To find a formation energy of -3.5627 eV/atom, within 0.0500 eV/atom, among 12 crystals of space group P-4m2 that contain oxygen, we evaluate the candidates one at a time with PBEsol in ABINIT 10.8.3.

For each candidate, earlier calculations already provide the mean nearest-neighbour distance. The following table summarises these values.

| candidate | mean nearest-neighbour distance (Å) |
|---|---|
| Zr3GeO8 | 2.010 |
| ZrHfO4 | 2.067 |
| ZrTiO4 | 1.981 |
| ZrSi3O8 | 1.642 |
| NbAlO4 | 1.900 |
| YTaO4 | 2.091 |
| Si3SnO8 | 1.633 |
| Zr3HfO8 | 2.067 |
| Li4Ti2SiGeO10 | 1.773 |
| NbGaO4 | 1.925 |
| HfSiO4 | 1.876 |
| Si3GeO8 | 1.615 |

For crystals of space group P-4m2 that contain oxygen, earlier results link a larger mean nearest-neighbour distance to a lower formation energy in most cases, and the search relies on this link. The search starts with Si3GeO8, whose formation energy comes out at -2.5125 eV/atom. The value lies above the target, and ZrHfO4, with a larger mean nearest-neighbour distance of 2.067 Å, comes next. The calculation yields -3.5445 eV/atom. This matches the target of -3.5627 eV/atom, and the search stops after two runs.